The question is which share of S replaced by Se gives MgS (rock salt) a band gap of 1.79 eV, within 0.05 eV. It was answered by calculations with PBEsol+D3(BJ) in GPAW. Structures were relaxed with PBEsol first, and the properties were then calculated on those fixed structures with a different method. Bear in mind that we can only look at 0, 62.5, 75 and 100 %, since those are the settings for which runs can be done here.

The first run, at 0 %, gives 2.74 eV. The first run sat at one end of the available settings and its value came out too high. That leaves only the settings on one side, so the next run uses 62.5 %, which gives 1.96 eV.

A straight-line estimate through the last two runs lands at about 76 %. Since 75 % is the nearest available setting, that was run next, giving 1.90 eV. From the last two runs, a linear estimate places the target at about 98 %. At 100 %, the closest available setting, the result is 1.78 eV. That meets the target within the tolerance, which ends the search after four runs.